**Search over biaxial strain in the (010) plane for a target density of NbRuO4 (Cmmm)**

The task is to find the biaxial strain in the (010) plane at which the density of NbRuO4 (Cmmm) reaches 6.47 g/cm³, within 0.01 g/cm³. This is determined by calculations with PET-MAD-S 1.6 in UPET. Runs are limited to -1, -0.5, 0, +0.5 and +1 %.

Run 1 at 0 % gives 6.41 g/cm³. The last value is too low. Because stretching a crystal usually lowers its density, the search moves to −0.5 %. The result there is 6.46 g/cm³. This is within the tolerance, and the search ends.